## Matching a set value of change in volume per atom in a screen of point defects in crystals that contain selenium

Among 11 point defects in crystals that contain selenium, one with a change in volume per atom of -0.829 %, within 0.090 %, was sought. The change in volume per atom was calculated for one candidate at a time with GPAW at the PBE+D3(BJ) level.

From earlier calculations, the following values of distance to the site's neighbours are available for the candidates.

```
candidate   crystal structure                                                              defect  mean distance to neighbours (Å)
W2SeS3                    R3m                                           F-doped, cell of 24 atoms                           2.3306
Ga4Te3Se                 P3m1                                           S-doped, cell of 32 atoms                           2.4499
Mo4Te3SeS4               P3m1                                                              25% Cl                           2.5537
MoSe2                P6_3/mmc  Ta-doped, −2% biaxial strain in the (0001) plane, cell of 24 atoms                           2.5449
Sn3Se5S                  P3m1                                          Sb-doped, cell of 36 atoms                           2.7606
ZrHfSe2S2                P3m1                                          As-doped, cell of 24 atoms                           2.6675
In2SeS                  P-6m2                                          Cl-doped, cell of 32 atoms                           2.7368
WTeSe                   P-6m2                                          Bi-doped, cell of 24 atoms                           2.8410
W3MoSe3S5                  Cm                                          As-doped, cell of 24 atoms                           2.5422
WSeS                    P-6m2                                                              25% Cl                           2.5811
TaW3Se8                  Pmm2                                                            6.25% Bi                           2.9689
```

Since, for point defects in crystals that contain selenium, a larger distance to the site's neighbours has mostly been accompanied by a larger change in volume per atom in earlier results, candidates are chosen with this in view. The calculations began with TaW3Se8 with 6.25% Bi, whose change in volume per atom came out as 2.185 %. Since the last result was too high, a candidate with a smaller distance to the site's neighbours was taken. For S-doped Ga4Te3Se (2.4499 Å), -0.647 % was obtained. A result above the target was obtained, so F-doped W2SeS3 was selected, having a smaller distance to the site's neighbours of 2.3306 Å. The calculation gave -1.402 %. The search was stopped after three runs. As follows from the results collected and the rule applied, the wanted crystal should have a distance to the site's neighbours between 2.3306 Å and 2.4499 Å. No candidate in this interval remains to be tried. Of the values obtained, -0.647 % for S-doped Ga4Te3Se came closest to -0.829 %.